At which strain along [100] under uniaxial stress does the uniaxial stress of CuPdSn8 (C222) reach 0.94 GPa, within 0.10 GPa? We answer this with calculations using PBE in VASP 6.6.1. For this question, the set of allowed settings is fixed: -2.4, -1.2, +1.2 and +2.4 %.

At -2.4 %, the first run gives -0.98 GPa. The next run uses +1.2 % and gives 0.40 GPa. This choice follows from two facts: the value so far is too low, and more stretching needs more tensile stress. The linear estimate from the last two runs is about +2.6 %. At +2.4 %, the nearest available setting, the result is 0.99 GPa. No further runs are needed, because this value is within the tolerance. In total, the search took three runs.